Here is how I searched the 10 crystals that contain niobium for one with a density of 7.997 g/cm³, to within 0.100 g/cm³. Each density was calculated separately with r2SCAN+rVV10 in VASP 6.6.1. For every candidate the mean atomic mass was already available, as the table below shows.

```
candidate,mean atomic mass (u)
Nb2AlN (P6_3/mmc),57
TiNbRu2 (Heusler),86
NbO (Pm-3m),54
NbRu (CsCl type),97
Nb2W2CN (P4mm),97
Nb6AlSn (Pm-3),88
Nb3AlPtMo3 (Pmm2),99
NbN (NiAs type),53
NbMo3 (Fm-3m),95
Nb2Al3Pt (P6_3/mmc),77
```

Among crystals that contain niobium, a higher mean atomic mass has mostly gone with a higher density in earlier results, which helped decide which candidate to try.

The first candidate was Nb2W2CN, with a density of 12.556 g/cm³. To bring the value down, the next candidate needed a lower mean atomic mass, so I took NbN (53 u), which gave 8.050 g/cm³. That makes this crystal the one being looked for, and the search stops here.